Which of 10 crystals of two elements has a minimum direct gap of 1.77 eV, within 0.10 eV? We calculate the minimum direct gap for one candidate at a time, with LDA in VASP. The crystal structures were relaxed beforehand with r2SCAN.

The mean atomic mass is already known for every candidate. The table lists it.

```
candidate    structure  mean atomic mass (u)
Ge3N4           P6_3/m                    39
GaN                R3m                    42
SiGe       zinc blende                    50
GeO2            rutile                    35
CN                Pnnm                    13
GeO2          P6_3/mmc                    35
Si3N4           P6_3/m                    20
Au2O3             Fdd2                    88
SiC                R3m                    20
In2S3             C2/m                    65
```

Among crystals of two elements, a higher mean atomic mass mostly goes with a smaller minimum direct gap. Earlier results show this. It guides our choice.

The first candidate is Si3N4. Its minimum direct gap comes out as 4.37 eV. This is too high. So we pick a crystal with a higher mean atomic mass: In2S3, with 65 u. It gives 0.25 eV. A linear estimate through the two most recent results gives a mean atomic mass of about 48 u. Of the candidates still available, SiGe lies nearest at 50 u, and its result is 1.49 eV. Linear estimate puts the mean atomic mass at about 47 u, so GaN (42 u) is next. It gives 1.84 eV. With this crystal the search is complete.